Screening of crystals of space group P-4m2 for a target minimum optical phonon frequency

A minimum optical phonon frequency of 157.5 cm⁻¹, within 8.0 cm⁻¹, is the target for a search among 12 crystals of space group P-4m2. The calculations use PBE+D3(BJ) in CP2K, one candidate after another.

The bulk modulus of each candidate is known from earlier calculations and is listed below.

```json
[
  {"candidate": "Cd6SeS5", "bulk modulus (GPa)": 58},
  {"candidate": "In2AsP", "bulk modulus (GPa)": 53},
  {"candidate": "B2PN", "bulk modulus (GPa)": 226},
  {"candidate": "Al2PN", "bulk modulus (GPa)": 122},
  {"candidate": "CdHgTeS", "bulk modulus (GPa)": 48},
  {"candidate": "AlInAs2", "bulk modulus (GPa)": 63},
  {"candidate": "GeSn4C3", "bulk modulus (GPa)": 93},
  {"candidate": "In2SbAs", "bulk modulus (GPa)": 47},
  {"candidate": "AlInP2", "bulk modulus (GPa)": 76},
  {"candidate": "Hg6SeS5", "bulk modulus (GPa)": 55},
  {"candidate": "CdHgS2", "bulk modulus (GPa)": 58},
  {"candidate": "B2SbAs", "bulk modulus (GPa)": 116}
]
```

The search is guided by a trend seen in earlier results for crystals of space group P-4m2: where the bulk modulus is higher, the minimum optical phonon frequency is mostly higher as well.

Starting with B2PN, the result is 415.9 cm⁻¹. The result is too high. A crystal with a lower bulk modulus follows, B2SbAs at 116 GPa, and gives 155.9 cm⁻¹. Its result meets the target of 157.5 cm⁻¹ within the tolerance, and the search among the crystals ends.